Change in volume per atom of H4C8N (P-1) as a function of pressure

At which pressure does the change in volume per atom of H4C8N (P-1) come to −14.962 %, within 0.500 %? Runs with PET-OMat-S+D3(BJ) in UPET 0.3.1 were made to find out. Only the settings 1, 2, 3 and 4 GPa were available for the runs.

At 2 GPa, the first run gave −9.608 %. The value was too high. With only one run, the direction was unknown, so a second run followed at 4 GPa, giving −14.866 %. The result fell within the tolerance, and no further runs were needed.